Among 13 crystals of two elements, we want one whose minimum direct gap comes to 0.821 eV, within 0.200 eV. The calculations use WC in SIESTA, one candidate at a time. A different method, PBEsol, was used earlier to relax the crystal structures.

For every candidate, the mean atomic mass is known in advance:

```
candidate    structure  mean atomic mass (u)
SiGe       zinc blende                 50.36
PtAs2             Pa-3                114.97
Y2O3              R-3c                 45.16
SiO2                C2                 20.03
TiO2          I4_1/amd                 26.62
SiO2            P3_221                 20.03
Si3N4           P6_3/m                 20.04
SiO2             I-4m2                 20.03
In2O3             Ia-3                 55.53
Lu2O3            P-3m1                 79.59
BN            wurtzite                 12.41
HfO2            Pca2_1                 70.16
Si5Ge3             R3m                 44.79
```

Here is a helpful pattern from earlier results: among crystals of two elements, the minimum direct gap mostly falls as the mean atomic mass rises. So we let the mean atomic mass guide our choice. Our first candidate, SiO2 (I-4m2), gives 6.509 eV. Since the result is too high, the next candidate should have a higher mean atomic mass. We take Lu2O3 (79.59 u) and get 3.795 eV. To bring the value down, we go to a crystal with a higher mean atomic mass: PtAs2, at 114.97 u. This gives 0.929 eV. That is the crystal we wanted. The search ends here.